**Zr2WMoN4 (Cm): choosing the biaxial strain in the (001) plane to reach a given strain normal to the plane**

Calculations with VASP at the r2SCAN level were used to find the biaxial strain in the (001) plane for which the strain normal to the plane of Zr2WMoN4 (Cm) lies within 0.1 % of −0.7 %. I could run the calculations only at the following settings: -1, -0.5, +0.5 and +1 %.

A first run at −0.5 % resulted in 0.3 %.
The last result was too high, and because a crystal that is stretched in a plane usually gets thinner across it, the following run used +1 %. It returned −0.6 %.
The result meets the target of −0.7 % within the tolerance, which ended the search after two runs.